For Ga3InSe4 (P3m1), which strain along [11-20] under uniaxial stress brings the transverse strain to -0.590 %, within 0.060 %? Each trial is a PBE+D3(BJ) calculation in the unnamed code. The available settings are -2.4, -1.2, +1.2 and +2.4 %. There are no runs at any other setting.

We start at +1.2 %. That gives -0.301 %.

The value so far is too high. Since a crystal that is stretched in one direction usually shrinks across it, the next setting to try is +2.4 %, on the side that this points to. It gives -0.612 %.

That is within the tolerance, so the search stops here.